### The mean nearest-neighbour distance of NaN3 (C2/m) as a function of pressure

The search concerns NaN3 (C2/m) and asks which pressure brings its mean nearest-neighbour distance to 1.5001 Å, within 0.0020 Å. The answer is obtained from PET-OMat-S calculations in UPET 0.3.1. Calculations are available only at 0, 1.5, 3, 4.5 and 6 GPa.

The first run, at 0 GPa, gives 1.5206 Å. The value obtained so far is too high. Since pressure usually brings the atoms closer together, the next setting is 3 GPa, which gives 1.4899 Å. A straight line through the last two runs reaches the target at about 2.0 GPa. The nearest available setting lies at 1.5 GPa, where the result is 1.5014 Å. This lies within the tolerance, and no further runs are required.